### The biaxial strain in the (001) plane at which Al4Ni3Pt (P4/mmm) reaches the mean nearest-neighbour distance I was after

My question here is simple: what biaxial strain in the (001) plane brings the mean nearest-neighbour distance of Al4Ni3Pt (P4/mmm) to 2.5350 Å, give or take 0.0005 Å? To find out, I ran PBE calculations in Quantum ESPRESSO 7.5. The settings available to me were limited to 0, +0.8, +1.6 and +2.4 %.

The first calculation, at +1.6 %, comes out at 2.5383 Å. So far the value was too high. It is well established that stretching a crystal usually moves its atoms apart, so the next setting to try was 0 %, and it gave 2.5318 Å. Fitting a straight line to the last two runs points to about +0.79 %. The nearest setting, +0.8 %, gives 2.5349 Å. That is close enough to the target of 2.5350 Å, so the search ends after three runs.